We want to find the strain along [110] under uniaxial stress at which ZrO2 (P4_2/nmc) has a volume per atom of 11.21 Å³, give or take 0.01 Å³. The runs use PET-MAD-S 1.6 in UPET. Calculations are possible at -2.25, -1.5, -0.75 and 0 %, and at no other settings.

To begin, we calculate at 0 %. The result is 11.31 Å³. The result so far is too high. Since stretching a crystal usually gives it more volume, the next run moves to -1.5 %, which gives 11.21 Å³. This is within the tolerance of the target, so the search stops here.